Among 10 crystals that contain germanium, we search for one with a minimum direct gap of 1.382 eV within 0.040 eV, calculating each candidate separately with WC in FLEUR. The crystal structures had been relaxed with PBEsol before these calculations. The following table gives the known mean atomic mass of each candidate.

```
candidate	structure	mean atomic mass (u)
Si3Ge5	P3m1	55.93
GePbC2	P-4m2	75.96
HfGeO4	Cmmm	52.52
SiGeSn2O8	Cmmm	38.84
SiGe	P-6m2	50.36
Zn2GeO3	P6_3mc	41.90
Si3Ge	R3m	39.22
Si3Ge	P-6m2	39.22
SiGe5	I-4m2	65.21
Ca4GeBr4	P-43m	61.40
```

For crystals that contain germanium, earlier results show that a higher mean atomic mass mostly goes with a smaller minimum direct gap, and the choice of candidates followed this trend. Starting with Ca4GeBr4, the calculated minimum direct gap is 0.371 eV. Because this is too low, we move to a lower mean atomic mass and calculate Si3Ge (R3m), whose mean atomic mass is 39.22 u. This gives 1.072 eV. Since the value is too low, the next candidate is SiGeSn2O8, with a lower mean atomic mass of 38.84 u. Its result is 1.393 eV. The result matches the target of 1.382 eV within the tolerance, so this crystal is the one sought.